A prescribed density for MgZn3Se4 (P3m1) and the biaxial strain in the (0001) plane required to reach it

The following question is considered: at which biaxial strain in the (0001) plane is a density of 4.466 g/cm³ obtained for MgZn3Se4 (P3m1), within 0.010 g/cm³? It is answered by calculations with PBE in VASP 6.6.1. The settings open to calculation are restricted to 0, +1.5, +3 and +4.5 %.

The search is begun at 0 %, where 4.559 g/cm³ is obtained.
Because the current result is too high and stretching a crystal usually lowers its density, the search proceeds to +3 %. The value found there is 4.378 g/cm³.
A straight line drawn through the last two points meets the target at about +1.5 %. The next run is carried out at the nearest available setting, +1.5 %, with the result 4.467 g/cm³.
The deviation from the target of 4.466 g/cm³ is within the tolerance, so the search stops here, after three runs in all.